This search goes through 9 crystals that contain lithium for a mean nearest-neighbour distance of 1.934 Å, within 0.040 Å. PBE calculations in Quantum ESPRESSO treat one candidate at a time. Each candidate's mean atomic mass, known beforehand, is given below.

| candidate | structure | mean atomic mass (u) |
|---|---|---|
| LiScAs2O7 | C2 | 28.5 |
| LiAgF2 | P3m1 | 38.2 |
| Li2TaPO6 | P4/m | 32.2 |
| LiBiF6 | R-3 | 41.2 |
| LiNb2HO6 | R3 | 29.0 |
| LiGaO2 | P3m1 | 27.2 |
| LiNbO3 | C2/c | 29.6 |
| NaLiNbSe2 | P3m1 | 56.2 |
| Li4ZnCd3As4 | P-43m | 60.8 |

Earlier results for crystals that contain lithium show that those with a higher mean atomic mass mostly have a larger mean nearest-neighbour distance. This guides the choice of candidate.

For LiBiF6, the first candidate, the mean nearest-neighbour distance comes out as 2.040 Å. The result exceeds the target, so a crystal with a lower mean atomic mass follows. LiAgF2, with 38.2 u, gives 1.955 Å. A match. Search finished after two runs.